Finding the pressure at which AlCu2Ag (P3m1) reaches a target lattice parameter a

I search for the pressure that brings the lattice parameter a of AlCu2Ag (P3m1) to 4.164 Å ± 0.003 Å, calculating with PBEsol in VASP. I can run calculations only at the following settings: 0, 2.5, 5 and 7.5 GPa.

The first run, at 0 GPa, gives 4.230 Å. The value so far is too high. Since pressure usually shortens the lattice parameters, I moved to 5 GPa, which gives 4.186 Å. Fitting a straight line to the last two runs, I expect the target near 7.5 GPa. The run at 7.5 GPa, the nearest option, gives 4.166 Å. This result lies within the tolerance of the target, and I stop after three runs.

All runs from this brief appear below in the order in which they were made.

```
pressure (GPa)  a (Å)
0               4.230
5               4.186
7.5             4.166
```